I sought, among 9 crystals that contain yttrium, a crystal with a Young's modulus of 194 GPa within 7 GPa. The Young's modulus was computed with PBEsol in the unnamed plane-wave code, one candidate at a time. The following table summarises the volume per atom of each candidate, taken from calculations carried out earlier.

```
candidate          volume per atom (Å³)
Y2Ni3S2 (R-3m)                   16.346
KNaY4Cu2S8 (Amm2)                21.433
Y3AlN4 (Pm)                      15.357
Y2ScBN4 (Cm)                     15.448
YAuO2 (R-3m)                     16.169
Y3In2N5 (Immm)                   13.691
Y2O3 (Pbcn)                      13.835
YB2 (P6/mmm)                     11.827
SrY2CoO5 (Immm)                  12.795
```

My choice is guided by earlier results for crystals that contain yttrium, in which those with a larger volume per atom mostly show a lower Young's modulus.

The first candidate is Y3AlN4, with a Young's modulus of 111 GPa.

Too low. The next choice is therefore Y3In2N5, with a smaller volume per atom of 13.691 Å³. Its result is 257 GPa.

A straight line through the last two results puts the target at a volume per atom of about 14.410 Å³. Of the remaining candidates, Y2O3 comes nearest, at 13.835 Å³, and it gives 182 GPa.

The search therefore ends without a match. Taken together with the rule I followed in choosing candidates, the results so far place the wanted crystal at a volume per atom between 13.691 Å³ and 13.835 Å³, yet none of the candidates I have not tried falls in that interval. The nearest result came from Y2O3, at 182 GPa.